The question addressed is which of 9 crystals with the cubic perovskite structure that contain oxygen has a density of states near the Fermi level of 0.398 states/eV per atom, within 0.010 states/eV per atom. The density of states near the Fermi level is calculated one candidate at a time with PBE in GPAW 26.7.0. Prior to these calculations, all structures were relaxed with PBEsol.

The table below lists the known mean atomic mass of each candidate.

```
candidate  mean atomic mass (u)
BaMoO3                       56
BaFeO3                       48
CaNbO3                       36
BaNbO3                       56
NbPbO3                       70
RuPbO3                       71
CaVO3                        28
TiBiO3                       61
RuBiO3                       72
```

For crystals with the cubic perovskite structure that contain oxygen, it is known from earlier results that a higher mean atomic mass mostly goes with a higher density of states near the Fermi level. Candidates are chosen with this in mind.

A first calculation was made for BaNbO3, giving 0.247 states/eV per atom. Since the result was too low, NbPbO3 was chosen next for its higher mean atomic mass of 70 u. A value of 0.393 states/eV per atom was obtained. This is the crystal that was looked for, and no further candidates are examined. In total, two runs were required.